The task is to bring the volume per atom of AlN (rock salt) to 8.218 Å³, within 0.030 Å³, by changing the biaxial strain in the (111) plane. Each run is a PBEsol calculation in VASP. We can only run the calculation at -2, -1, 0, +1 and +2 %. No other settings are available.

We start at 0 %. The result is 8.272 Å³. So far the result is too high. Because stretching a crystal usually gives it more volume, the next setting is -2 %. It gives 7.971 Å³. The target lies between the results at -2 % and 0 %. So we try -1 %, which lies between them. It gives 8.121 Å³. So none of the available settings works. The results for the neighbours -1 % and 0 % enclose 8.218 Å³, yet both lie outside the tolerance. The nearer one is 0 %, with 8.272 Å³. A straight line through both results reaches 8.218 Å³ near -0.4 %.